Goal: find the share of Si replaced by Ti at which the band gap of SiO2 (P3_121) reaches 3.43 eV, within 0.10 eV. We run PBEsol calculations in Quantum ESPRESSO 7.5. The setup allows runs at 0, 33.3, 66.7 and 100 % and at no other settings.

We start at 0 % and get 5.74 eV. The first run sits at an end of the available settings and comes out too high. That leaves settings on one side only. Next is 33.3 %, which gives 4.31 eV. A straight line through the last two runs reaches the target at about 54 %. The nearest available setting is 66.7 %, and it gives 3.68 eV. The value moves toward the target but does not reach it, so we go further to 100 %: 3.43 eV. This is within the tolerance, so the search stops here.